Among 14 point defects in crystals that contain arsenic, I look for one with a change in volume per atom of −1.059 %, allowing 0.200 % either way. Each candidate is calculated separately with r2SCAN+D4 in the unnamed code. For each candidate, the distance to the site's neighbours is known from earlier calculations and is given here.

```
candidate    crystal structure                                                                defect  mean distance to neighbours (Å)
Al2In2SbAs3               Pmm2                                             P-doped, cell of 32 atoms                           2.4952
AlGaBAs3                  P3m1                                            Zn-doped, cell of 54 atoms                           2.3754
In6SbAs5                    Pm                                                              16.7% Cd                           2.6366
Ga3AsP2                     Cm                                            Se-doped, cell of 36 atoms                           2.5296
Ga2CuAsSe2               I-4m2                                            Bi-doped, cell of 30 atoms                           2.6446
In3AsP2                   P3m1                                            Sb-doped, cell of 24 atoms                           2.7499
Mg2BiAsO6                 Cmcm                                            Cl-doped, cell of 40 atoms                           2.5958
AlGa2SbAs2                P3m1                                                                25% Zn                           2.5692
Ga7As3P4                    R3                                            In-doped, cell of 28 atoms                           2.5447
Al4Ga2As3P3               P3m1                                            Be-doped, cell of 48 atoms                           2.2470
Zn2AsHO5                   P-1                                            Si-doped, cell of 36 atoms                           1.6301
Al4SbAs2P                P-42m                                            Si-doped, cell of 64 atoms                           2.4456
InAs                      Imm2  Si-doped, +2.25% biaxial strain in the (110) plane, cell of 32 atoms                           2.4521
AlIn4As2P3                 R3m                                            Se-doped, cell of 30 atoms                           2.7192
```

Within point defects in crystals that contain arsenic, the earlier data show that a larger distance to the site's neighbours usually means a larger change in volume per atom. This guides which crystal I look at next.

1. My first calculation is for In-doped Ga7As3P4, and it gives 1.724 %.
2. Since the value is too high, I choose a crystal with a smaller distance to the site's neighbours, namely Be-doped Al4Ga2As3P3 at 2.2470 Å. Its result is −1.118 %.

With this crystal I have found the one with −1.059 %, after two runs in all.